Which of 12 crystals of space group Cm has a bulk modulus of 38.5 GPa, within a tolerance of 5.0 GPa? To answer this, the bulk modulus of individual candidates is calculated in turn with PET-OMat-S in UPET 0.3.1.

The mean nearest-neighbour distance of each candidate is known from earlier calculations and is listed in the following table.

```
candidate     mean nearest-neighbour distance (Å)
CdPbSeS                                    2.6663
Si7GeSn2C2                                 2.1440
NaLi3Ge8N12                                1.8902
Al2Ga3SbAs3P                               2.4682
BiSb3Te4Se2                                2.9759
Cd3Hg3SeS5                                 2.5904
Si21GeSn2                                  2.3851
Ta3Si3C5                                   1.9316
Ni5Pd3Si8                                  2.3331
Zn2CdTe3                                   2.7081
Sn4Se3S5                                   2.6393
Al3NiAg3                                   2.5769
```

Earlier results for crystals of space group Cm show that those with a larger mean nearest-neighbour distance mostly have a lower bulk modulus. This tendency guides the choice of candidates here.

The first candidate is Si7GeSn2C2, with a bulk modulus of 85.2 GPa. To lower the result, a candidate with a larger mean nearest-neighbour distance is selected, namely Ni5Pd3Si8 (2.3331 Å). It yields 153.6 GPa. This departs from the rule of thumb: the result for Ni5Pd3Si8 lies further from the target, so factors other than the mean nearest-neighbour distance must also play a part. Since the result exceeds the target, the next candidate is chosen with a larger mean nearest-neighbour distance. This is BiSb3Te4Se2, with a mean nearest-neighbour distance of 2.9759 Å, and its calculation yields 12.5 GPa. This value is too low, so a crystal with a smaller mean nearest-neighbour distance is considered next: Zn2CdTe3, whose mean nearest-neighbour distance is 2.7081 Å. It gives 39.1 GPa. This crystal is therefore the one that was sought, and the search ends after four runs.